## The volume per atom of crystals that contain titanium: a screening study

This search looks among 11 crystals that contain titanium for a volume per atom of 13.16 Å³ within 0.50 Å³. Candidates are taken one by one, and each is calculated with LDA in CP2K. Each candidate is listed with its mean atomic mass, which is known beforehand.

| candidate | structure | mean atomic mass (u) |
|---|---|---|
| TiGeO4 | Cmmm | 31 |
| Ti2Te2C | I4/mmm | 73 |
| TiVC2 | P4/mmm | 31 |
| TiSiO4 | F-43m | 23 |
| TiPbTe3 | R3m | 128 |
| Ti3Co3Si2Ge | P-62m | 50 |
| Zr3Ti3In2C2 | P4mm | 67 |
| TiSn2Se4S2 | P3m1 | 74 |
| Zr2TiPb3O9 | Cmmm | 66 |
| KLaTi2O6 | Amm2 | 37 |
| TiCrP | P-62m | 44 |

The choice is guided by earlier results for crystals that contain titanium, in which a higher mean atomic mass mostly goes with a larger volume per atom.

The search begins with TiCrP, for which the volume per atom is 12.08 Å³.

The result is too low. Going to a higher mean atomic mass leads us to Ti3Co3Si2Ge (mean atomic mass 50 u), with a result of 12.48 Å³.

The result lies below the target, so we pick Zr3Ti3In2C2, whose mean atomic mass of 67 u is higher. Its result is 16.37 Å³.

The result lies above the target, so we pick Zr2TiPb3O9, whose mean atomic mass of 66 u is lower. Its result is 13.21 Å³.

This crystal meets the target within the tolerance, and no further candidates need to be checked.